Using UPET and PET-MAD-S 1.6, the density of 14 crystals that contain oxygen is calculated candidate by candidate until one reaches 4.390 g/cm³ within 0.200 g/cm³. Already available for each candidate is its mean atomic mass, as listed here.

```
candidate   structure  mean atomic mass (u)
TiO2           P3_221                  26.6
TaNbVWO8         Imm2                  53.1
LaCuSeO        P4/nmm                  74.4
Bi2SO2         I4/mmm                  96.4
Na2SeO          P-6m2                  35.2
LiLaHfTiO6      F-43m                  46.8
YScO3            P3m1                  36.4
AlBiO3            R3m                  56.8
LiVO2            R-3m                  22.5
Sr2ZnWO6       P2_1/c                  52.0
CaGa4O7          C2/c                  35.9
Ga2O3            Ia-3                  37.5
NaTi2BiO6          R3                  42.4
Sr2LiReO6       Fm-3m                  46.4
```

Among crystals that contain oxygen, earlier results show that the density is mostly higher where the mean atomic mass is higher. This rule guides the search.

To start, we take TiO2, which gives 2.239 g/cm³.

As the value falls short of the target, the next candidate should have a higher mean atomic mass. This is LiLaHfTiO6, at 46.8 u, which gives 6.219 g/cm³.

By a straight line through the two latest results, the target lies near a mean atomic mass of 37.5 u. Trying Ga2O3 (37.5 u) gives 6.258 g/cm³.

Against the rule of thumb, the result for Ga2O3 moved away from the target, so mean atomic mass is not all that counts. The search continues. To bring the result down, the search picks a crystal with a lower mean atomic mass: Na2SeO (35.2 u). It gives 3.112 g/cm³.

Too low, then. Next is YScO3, whose mean atomic mass of 36.4 u is higher, and it yields 4.883 g/cm³.

To bring the value down, CaGa4O7 is calculated (mean atomic mass 35.9 u, lower): 4.402 g/cm³.

That result matches the target of 4.390 g/cm³, and the search stops after six runs.